We want to find, among 13 films with (100) faces, one with a minimum direct gap of 2.831 eV (within 0.100 eV). Each candidate is calculated in turn using r2SCAN in the unnamed code.

Earlier calculations give the mean nearest-neighbour distance for every candidate, listed below.

```
candidate,crystal structure,film,mean nearest-neighbour distance (Å)
Sc2O3(100),C2/m,16.9 Å,2.04
ZrGeO4(100),C2/m,16.9 Å,1.85
GaIn4Sb5(100),I-4m2,9.3 Å,2.78
Ga3As2P(100),Imm2,3.9 Å,2.33
SrCu2SiS4(100),I-42m,9.2 Å,2.28
LiSiNO(100),Pca2_1,7.9 Å,1.68
MgAg2GeTe4(100),I-42m,12.7 Å,2.65
Ag2S3(100),Fdd2,12.0 Å,2.22
Sr2ZrTiO6(100),I4/m,11.2 Å,2.05
ZnCd2Se2S(100),I-4m2,6.3 Å,2.47
ThGeO4(100),I4_1/amd,10.9 Å,1.85
MgZn4S5(100),Imm2,3.8 Å,2.26
GaAlAs2(100),Pmn2_1,12.2 Å,2.44
```

For films with (100) faces, earlier results show that those with a larger mean nearest-neighbour distance mostly have a smaller minimum direct gap. That helps decide which candidate to try next.

For the first calculation I took ThGeO4(100). The result is 4.388 eV. Since the result is too high, I moved to a crystal with a larger mean nearest-neighbour distance, namely Ag2S3(100) (2.22 Å), which gives 1.297 eV. A linear estimate based on the last two results points to a mean nearest-neighbour distance of around 2.04 Å. I took Sc2O3(100), whose mean nearest-neighbour distance of 2.04 Å is closest, and got 4.302 eV. Fitting a straight line to the last two results suggests a mean nearest-neighbour distance of about 2.13 Å. Among the remaining candidates, Sr2ZrTiO6(100) (2.05 Å) is nearest, and it gives 3.432 eV. To sum up the four runs: the results and the search rule point to a mean nearest-neighbour distance somewhere between 2.05 Å and 2.22 Å for the crystal we want. Looking through the candidates not yet tried, none has a mean nearest-neighbour distance in that interval. The best result so far remains 3.432 eV, for Sr2ZrTiO6(100).